We look for a maximum zone-centre phonon frequency without LO shift of 3135.2 cm⁻¹, within 100.0 cm⁻¹, among 11 crystals of four elements. Each candidate is calculated separately. The method is rVV10, the unnamed program. The table shows the mean nearest-neighbour distance for each candidate. These values come from earlier calculations.

```
candidate     structure  mean nearest-neighbour distance (Å)
GaB3As2N2          Pmm2                                 1.64
ScGeSb3S7          P3m1                                 2.68
InGeBiTe4           R3m                                 3.03
WMoTe2Se2         P-6m2                                 2.67
SiSnPbC             R3m                                 2.28
SnBiSbS4            R3m                                 2.82
H4C4NO             C2/c                                 1.13
H7C14N2F            P-1                                 1.19
In2Bi2Sb2Te9       C2/m                                 3.06
ScGe2SbS5          P3m1                                 2.66
Nb2PdSe2S4         C2/m                                 2.47
```

Earlier results hold a useful hint for crystals of four elements. Those with a larger mean nearest-neighbour distance tend to have a lower maximum zone-centre phonon frequency without LO shift. So the mean nearest-neighbour distance guides the search.

The first candidate is Nb2PdSe2S4. Its maximum zone-centre phonon frequency without LO shift comes out as 357.1 cm⁻¹. The result is too low. A crystal with a smaller mean nearest-neighbour distance should help. We choose H4C4NO, at 1.13 Å, and get 3126.2 cm⁻¹. With this crystal the search is complete.